The search covers 9 crystals of space group Pmmn. Goal: a volume per atom of 21.47 Å³, within 0.20 Å³. Each candidate is run separately with r2SCAN+D3(BJ) in VASP.

Candidates with their known mean atomic mass:

```
candidate  mean atomic mass (u)
CuSe                       71.3
ZrBrN                      61.7
CuTe                       95.6
VClO                       34.1
ZrIN                       77.4
WMoS4                      68.0
ReMoS4                     68.4
CuS                        47.8
WMoSe4                     99.3
```

Earlier results for crystals of space group Pmmn show that a higher mean atomic mass mostly goes with a larger volume per atom. This guides the choice. A first run on CuS returns a volume per atom of 15.63 Å³. To bring the value up, the next candidate has a higher mean atomic mass: CuTe (95.6 u). It returns 22.41 Å³. Above target, so ZrIN is chosen for its lower mean atomic mass of 77.4 u. It yields 24.29 Å³. Against the tendency, ZrIN landed further from the target. Clearly mean atomic mass alone does not decide. To bring the value down, the next candidate has a lower mean atomic mass: ZrBrN (61.7 u). It returns 21.49 Å³. Done in four runs: this crystal is the one that was looked for.